Searching among crystals of space group P4/mmm for a wanted formation energy

The task is to find, among 15 crystals of space group P4/mmm, a crystal with a formation energy of -2.7159 eV/atom, give or take 0.1000 eV/atom. Calculations with SevenNet-0, carried out in SevenNet, are made for one candidate after another. Before the search begins, it helps to recall the mean nearest-neighbour distance of each candidate, which earlier calculations have already provided. These values are given in the following table.

```
candidate,mean nearest-neighbour distance (Å)
ZrTi2Ge3O9,2.08
TiTaCo2,2.57
Ca2ZrTaO6,2.19
Mn2FePt9,2.76
Mg6CdSn,3.14
Sr6SeCN2,2.73
BaHfTi2O6,2.09
Fe5Ni2Pt3,2.59
Sr2TiBiO6,2.19
Ba2Zr3PbO9,2.29
Ta3Nb,2.88
Mn6PdRuN2,2.07
Y3InP2N2,2.65
Mn3Fe2Ni5,2.48
HfSnSO2,2.32
```

Earlier results for crystals of space group P4/mmm show that those with a larger mean nearest-neighbour distance mostly have a higher formation energy as well. This trend guides the choice of which candidate to try next.

The first candidate is Sr6SeCN2, and its formation energy comes out as -0.3509 eV/atom. Being above the target, the result points toward a smaller mean nearest-neighbour distance, so we calculate BaHfTi2O6 (2.09 Å) and find -2.7662 eV/atom. This is within the tolerance around the target of -2.7159 eV/atom, so the crystal sought has been found.